## Finding a given formation energy among crystals of space group I4/mcm

Calculations with HSE06 in VASP 6.6.1 are used, one candidate at a time, to find which of 9 crystals of space group I4/mcm reaches a formation energy of -2.290 eV/atom, allowing 0.100 eV/atom.

The table below lists the volume per atom for each candidate, taken from earlier calculations.

```
candidate  volume per atom (Å³)
ZrZnO3                    12.38
SrTiO3                    11.84
SnPbO3                    13.44
CaZrO3                    13.15
SrHfO3                    13.55
Al2Cu                     14.75
GaInTe2                   30.69
AlTlSe2                   26.74
SrZrO3                    13.87
```

Among crystals of space group I4/mcm, a larger volume per atom has generally gone together with a higher formation energy in earlier results, which helps to decide which candidate to try.

The calculation for SnPbO3, the first candidate, yields a formation energy of -1.401 eV/atom.

Since the result lies above the target, the next candidate should have a smaller volume per atom. The crystal SrTiO3, with 11.84 Å³, gives -3.321 eV/atom.

A straight line through the last two results puts the target at a volume per atom of about 12.70 Å³. Of the candidates left, ZrZnO3 comes nearest, at 12.38 Å³, and gives -2.354 eV/atom.

This meets the target of -2.290 eV/atom within the tolerance, so this crystal is the match, after three runs.